Search over biaxial strain in the (0001) plane for the band gap of LaLuO3 (P3m1)

This search looks for the biaxial strain in the (0001) plane that gives LaLuO3 (P3m1) a band gap of 4.138 eV, with a tolerance of 0.005 eV. All runs use PW91 in GPAW 26.7.0. Runs are available only at -0.75, 0, +0.75 and +1.5 %.

The run at 0 % comes first and gives 4.111 eV. Since the value is too low and its trend unknown, the next run goes to +0.75 % and gives 4.078 eV.

A linear estimate from the last two results puts the target near −0.61 %. The closest setting is −0.75 %, which gives 4.138 eV. This meets the target of 4.138 eV within the tolerance, and the search stops after three runs.